Screening of films that contain zinc by ionisation energy

The aim is to identify which of 8 films that contain zinc has an ionisation energy of 4.4 eV within 0.1 eV. Candidates are calculated one after another with r2SCAN in the unnamed code. The band gap of each candidate, known from earlier calculations, is listed below.

| candidate | crystal structure | film | band gap (eV) |
|---|---|---|---|
| ZnMoN2(11-20) | P6_3/mmc | 4.3 Å | 0.273 |
| Li5Zn7Ag2P7(110) | – | 14 Å, Ag at the surface | 1.027 |
| ScZnAlO4(11-20) | R3m | 8.0 Å | 3.646 |
| BaZn2P2(100) | I4/mmm | 5.9 Å | 0.310 |
| ZnSnAsP(010) | Cc | 8.1 Å | 0.824 |
| Zn4SeS3(11-20) | P3m1 | 3.8 Å | 3.539 |
| Mg2ZnSi3N6(010) | Cm | 9.2 Å | 1.784 |
| Zn2Cd3Se2S3(11-20) | R3m | 8.1 Å | 2.142 |

Among films that contain zinc, earlier results show that the ionisation energy is mostly higher where the band gap is larger. The candidates are chosen with this in mind. The calculation of Zn2Cd3Se2S3(11-20) is carried out first and gives 6.1 eV. This result is above the target, so a crystal with a smaller band gap is taken next: ZnMoN2(11-20), whose band gap is 0.273 eV. It gives 4.4 eV. This crystal is therefore accepted as the one looked for, and the search is concluded.